### In-plane stress of Al3Pd2 (P-3m1) as a function of biaxial strain in the (11-20) plane

We seek the biaxial strain in the (11-20) plane that brings the in-plane stress of Al3Pd2 (P-3m1) to -3.7 GPa, within 0.7 GPa, using PET-OMat-S calculations in UPET. The admissible settings are -3, -1.5, +1.5 and +3 %, and no others.

Run 1 (+3 %): 5.8 GPa. Result so far: too high. Known relation: more stretching needs more tensile stress. Next setting accordingly: +1.5 %. Value: 3.1 GPa.

The last step went the right way but not far enough, so -1.5 %, further on, is next. It gives -3.8 GPa. That meets the target: -1.5 %, with -3.8 GPa, after three runs. Interpolation between the runs places exactly -3.7 GPa at about -1.46 %.